Goal: find the biaxial strain in the (001) plane at which the minimum direct gap of PtP2 (Pa-3) reaches 1.37 eV, within 0.01 eV. Calculations with PBEsol in VASP 6.6.1 are used to answer this. We can run at -1.5, 0, +1.5 and +3 %, with nothing in between.

At 0 %, the first calculation returns 1.58 eV. The value lies above the target. Since one run cannot tell which direction helps, a second is made at +3 %, with 1.37 eV. This meets the tolerance. Search finished.